Take TiN (rock salt). We change its pressure until the volume per atom is 9.434 Å³, within 0.007 Å³. The calculations are r2SCAN, done in the unnamed code. Nothing between the listed points is computed. The available settings are 0, 1.5, 3 and 4.5 GPa.

The search begins at 4.5 GPa, which gives 9.338 Å³. The value came out too low. What we know is that pressure lowers the volume per atom. So 3 GPa is the sensible next step. It gives 9.384 Å³. The last two runs define a straight line. That line reaches the target around 1.4 GPa. So we go to 1.5 GPa, which gives 9.430 Å³. That is close enough to the target. The search took three runs.

The table below lists every run described so far. They appear in the order in which they were done.

| pressure (GPa) | volume per atom (Å³) |
|---|---|
| 4.5 | 9.338 |
| 3 | 9.384 |
| 1.5 | 9.430 |